# Searching crystals of space group C222 for a given band gap

Calculations with PBEsol in GPAW 26.7.0 are run on 9 crystals of space group C222 in turn. The aim is a band gap of 4.187 eV. The tolerance is 0.200 eV. The crystal structures were relaxed beforehand with PBE. For all candidates, the mean atomic mass is known in advance. It is listed in the following table.

<table>
<tr><th>candidate</th><th>mean atomic mass (u)</th></tr>
<tr><td>Ta2NbSi6</td><td>69.26</td></tr>
<tr><td>Ti2GeO6</td><td>29.37</td></tr>
<tr><td>AuBi8Sb</td><td>199.06</td></tr>
<tr><td>ZrHf3O8</td><td>62.89</td></tr>
<tr><td>Zr2HfNbS8</td><td>59.19</td></tr>
<tr><td>HfSi2O6</td><td>36.74</td></tr>
<tr><td>Al8CoCu2Pt</td><td>49.75</td></tr>
<tr><td>ZrSi2O6</td><td>27.04</td></tr>
<tr><td>TiSi2O6</td><td>22.23</td></tr>
</table>

In earlier results for crystals of space group C222, the mean atomic mass and the band gap mostly move in opposite directions. Candidates with a higher mean atomic mass are therefore expected to have a smaller band gap. This guides the choice. The first candidate is AuBi8Sb. Its band gap comes out as 0.000 eV. The target is higher than this result. The next choice is Ta2NbSi6, whose mean atomic mass is lower, at 69.26 u. It gives 0.000 eV. This result is too low. The next candidate therefore has a lower mean atomic mass. It is TiSi2O6, with a mean atomic mass of 22.23 u. Its result is 4.096 eV. The target of 4.187 eV is met by this crystal. The search stops after three runs.